# Rb2TeCl6 (Fm-3m): the share of Cl replaced by Br required for a prescribed volume per atom

For Rb2TeCl6 (Fm-3m), we searched for the share of Cl replaced by Br yielding a volume per atom of 31.4 Å³ within 0.2 Å³, with each run calculated at the LDA level in the unnamed plane-wave code. Runs can be carried out only at 0, 16.7, 50, 83.3 and 100 %, with no intermediate settings.

A first calculation at 50 % gives a value of 29.2 Å³. The result lies below the target. Because the direction of change is not yet known, a second run at 0 % was performed, which gives 26.8 Å³. According to a linear estimate from the last two runs, the target is reached at about 96 %. At 100 %, the closest available setting, we find 31.5 Å³. Since this is within the tolerance, the search is complete after three runs.